The task was to find, by calculation with PBEsol in VASP, the biaxial strain in the (100) plane at which Al3Ga2P4N (Cm) has a mean nearest-neighbour distance of 2.186 Å within 0.001 Å. Keep in mind that we can run it at -1.5, -1, -0.5 and 0 %, and at no other setting.

The first run, at −1.5 %, gave 2.172 Å. Up to now the value is too low. It is known that stretching a crystal usually moves its atoms apart. Following that, the search moves on to −0.5 %, where the result is 2.181 Å. Going by a straight line through the last two points, the target should be reached near +0.06 %. The nearest available setting, 0 %, gave 2.186 Å. That meets the target within the tolerance, so there was no need to go further. In all, the search used three runs.